Crystals of space group P3m1 that contain sulfur: search for a set maximum zone-centre phonon frequency without LO shift

The aim was to find which of 10 crystals of space group P3m1 that contain sulfur had a maximum zone-centre phonon frequency without LO shift of 303 cm⁻¹, within 10 cm⁻¹. The maximum zone-centre phonon frequency without LO shift was calculated with PET-OMAD-S in UPET, one candidate at a time.

The following table gives the mean nearest-neighbour distance of the candidates, as found in earlier calculations.

```
candidate    mean nearest-neighbour distance (Å)
MgBeCdS3                                  2.2845
Cd6Te2SeS3                                2.5881
Zn3BeS4                                   2.2344
Zn6CdHgS8                                 2.3504
Be3Cd3Se2S4                               2.2566
Zn6Te2SeS3                                2.3891
Zn3Be2Hg3S8                               2.2813
Zn3CdTeS3                                 2.3859
MgCd2TeS2                                 2.5564
Zn2BeSeS2                                 2.2300
```

For crystals of space group P3m1 that contain sulfur, earlier results showed that the maximum zone-centre phonon frequency without LO shift was mostly lower where the mean nearest-neighbour distance was larger. The search made use of this. The first candidate was Zn3Be2Hg3S8, with a maximum zone-centre phonon frequency without LO shift of 613 cm⁻¹. This was too high, so a crystal with a larger mean nearest-neighbour distance came next: MgCd2TeS2, with 2.5564 Å. It gave 297 cm⁻¹. This was the crystal that had been looked for, and the search ended.